Of 13 crystals of space group P-43m, the aim was to identify one with an effective electron mass of 0.888 mₑ, to within 0.030 mₑ. The effective electron mass was obtained with LDA in GPAW, candidate by candidate. The table below lists the band gap of the candidates, as obtained in earlier calculations.

```
candidate  band gap (eV)
GaAl3As4             1.1
TaAu3S4              0.4
Mg3PbSe4             1.2
Ca4SiI3Br            0.5
Ga4As3P              0.8
Ca4SiI4              0.5
Ga3AlAs4             0.8
Al4AsP3              1.1
Al3GaSb4             0.5
Na2Cd3Te4            0.9
ZrHf3O8              4.3
AlB3P4               0.8
Al3GaP4              1.5
```

In selecting candidates, I relied on the trend found earlier for crystals of space group P-43m: those with a larger band gap mostly showed a larger effective electron mass.

The first candidate was Ca4SiI4, whose effective electron mass came out as 0.185 mₑ. The value fell short of the target, and ZrHf3O8, whose band gap of 4.3 eV was larger, was calculated next. It gave 0.910 mₑ. This crystal met the target within the tolerance, which concluded the search after two runs.